Which of these 11 crystals that contain barium has an electron mean free path at 300 K of 13 nm, within 1 nm? We calculate the electron mean free path at 300 K for one candidate at a time, using r2SCAN in the unnamed plane-wave code.

Each candidate's Drude plasma energy is known from earlier calculations, as shown in this table:

```
candidate,structure,Drude plasma energy (eV)
BaMgGa,P4/nmm,3.252
BaAu2,P6/mmm,4.184
BaScO3,cubic perovskite,2.777
BaAlGa,P-6m2,2.853
BaRh2As2,I4/mmm,4.101
BaAl2AuGe,I4mm,3.857
Ba3MgO,Pm-3m,3.165
BaAlSi,P-6m2,3.381
BaMgIn3,I-4m2,3.974
BaTaO3,cubic perovskite,4.876
BaNbO3,cubic perovskite,4.671
```

We can use a trend seen in earlier results for crystals that contain barium. Those with a higher Drude plasma energy mostly have a longer electron mean free path at 300 K, which tells us where to look.

For BaTaO3, the first one we try, the electron mean free path at 300 K is 16 nm.

To bring the value down, we go to a crystal with a lower Drude plasma energy: BaNbO3, at 4.671 eV. This gives 15 nm.

If we draw a straight line through the last two results, the target falls at a Drude plasma energy of about 4.261 eV. The closest remaining candidate is BaAu2 (4.184 eV), which gives 14 nm.

We have found our crystal, so the search is finished.